Calculations with PBEsol in VASP 6.6.1 were made to find at which biaxial strain in the (001) plane the density of AlRu (CsCl type) would come to 7.89 g/cm³, with a tolerance of 0.02 g/cm³. No settings other than -2, -1, 0, +1 and +2 % could be used for the runs.

A first run was made at 0 %. It gave 8.06 g/cm³.

The current result was too high. As stretching a crystal usually lowers its density, the setting was moved to +2 %, where the value came out at 7.90 g/cm³.

This result met the target of 7.89 g/cm³ within the tolerance, which ended the search after two runs.